Search over strain along [110] under uniaxial stress for WO3 (ReO3 type). Goal: volume per atom 13.824 Å³ ± 0.006 Å³. Each run uses vdW-DF-C09 in SIESTA 5.4.2. The available settings are limited to -3, -2, -1 and 0 %.

At 0 % the result is 13.870 Å³. Current result: too high. Because stretching a crystal usually gives it more volume, the search moves to -2 %. Result: 13.786 Å³. A straight line through the last two runs reaches the target at about -1.1 %. The nearest available setting, -1 %, gives 13.827 Å³. The target is 13.824 Å³, and this result is within tolerance. The search ends after three runs.